## Tuning the density of TaAlCu (Amm2) through the pressure

We ask at which pressure the density of TaAlCu (Amm2) reaches 10.701 g/cm³ within 0.020 g/cm³, and answer this with r2SCAN calculations in the unnamed plane-wave code. We compute this quantity only at 0, 2, 4 and 6 GPa.

Starting at 2 GPa, we obtain a value of 10.584 g/cm³. With the current value too low, we turn to 6 GPa, because pressure raises the density. This run yields 10.798 g/cm³. From a linear estimate, the target lies at about 4.2 GPa. The nearest setting we can use is 4 GPa, and it yields 10.693 g/cm³. This run satisfies the tolerance and completes the search.

For reference, the table below gives each run in chronological order.

```
pressure (GPa)  density (g/cm³)
2                        10.584
6                        10.798
4                        10.693
```